### Searching crystals that contain oxygen for a given minimum direct gap

Our target is a minimum direct gap of 2.008 eV, within 0.070 eV, among 9 crystals that contain oxygen. The minimum direct gap is calculated one crystal at a time with revPBE+U in VASP 6.6.1. From earlier calculations we already know the volume per atom of each candidate:

```json
[
  {"candidate": "Mg3ZnO4 (P4/mmm)", "volume per atom (Å³)": 9.7},
  {"candidate": "MgMoPb2O6 (Fm-3m)", "volume per atom (Å³)": 13.3},
  {"candidate": "Sr2TiSnO6 (P4/mmm)", "volume per atom (Å³)": 13.5},
  {"candidate": "Mg3ZnO4 (R-3m)", "volume per atom (Å³)": 9.7},
  {"candidate": "Mg3ZnO4 (Pm-3m)", "volume per atom (Å³)": 9.7},
  {"candidate": "MgMoPb2O6 (I4/m)", "volume per atom (Å³)": 13.3},
  {"candidate": "Mg3ZnO4 (Cmmm)", "volume per atom (Å³)": 9.7},
  {"candidate": "MgMoPb2O6 (C2/m)", "volume per atom (Å³)": 13.3},
  {"candidate": "MgZnCd2O4 (P3m1)", "volume per atom (Å³)": 14.7}
]
```

The choice is guided by earlier results for crystals that contain oxygen, in which those with a larger volume per atom mostly have a smaller minimum direct gap.

Starting with MgZnCd2O4, we get 0.359 eV.

Since the result is below the target, we pick MgMoPb2O6 (Fm-3m), with a smaller volume per atom of 13.3 Å³. Result: 2.052 eV.

This is the crystal we were looking for, found after two runs.